We want the biaxial strain in the (010) plane at which Cs2Pb2IBr5 (Cmmm) has a mean nearest-neighbour distance of 3.1523 Å, with a tolerance of 0.0020 Å. Each run is a PBEsol calculation in VASP 6.6.1. The available settings are -0.8, 0, +0.8 and +1.6 %. Values between them cannot be run.

The first run, at −0.8 %, gives 3.1187 Å.
At this point the result is too low. It is known that stretching a crystal usually moves its atoms apart. Applying this, the next setting is +0.8 %, and the run gives 3.1464 Å.
Continuing in the same direction, we run at +1.6 %. The result is 3.1534 Å.
No further runs are needed, because this value is within the tolerance. In total, the search took three runs.

The table below lists all runs described above, in the order in which they were made.

```
strain (%),mean nearest-neighbour distance (Å)
-0.8,3.1187
0.8,3.1464
1.6,3.1534
```